Calculations with PBEsol in GPAW are used to find the pressure at which the lattice parameter c of Si3Ge2C (P3m1) equals 8.9919 Å within 0.0060 Å. Only the settings 0, 2, 4 and 8 GPa are available for calculation, and no values in between can be run.

At 0 GPa, the first calculation gives 9.1132 Å.

It is known that pressure usually shortens the lattice parameters. Because the current value is too high, the next run used 2 GPa and obtained 9.0740 Å.

A straight line through the last two runs reaches the target at about 6.2 GPa. The nearest available setting, 8 GPa, gives 8.9930 Å.

Since the result is within the tolerance, the search ends.